Biaxial strain in the (0001) plane required for a specified volume per atom in BiTe (P-3m1)

Objective: find the biaxial strain in the (0001) plane at which the volume per atom of BiTe (P-3m1) reaches 34.10 Å³, within 0.03 Å³. Method: PET-OMat-S+D3(BJ) calculations in UPET 0.3.1. Calculations can be carried out for 0, +0.8, +1.6 and +2.4 % only, and at no other setting.

Run 1 at 0 %: 33.88 Å³.

The current value is too low. Since stretching a crystal usually gives it more volume, the next run uses +0.8 %. It gives 34.09 Å³. The result meets the target of 34.10 Å³ within tolerance. The search ends after two runs.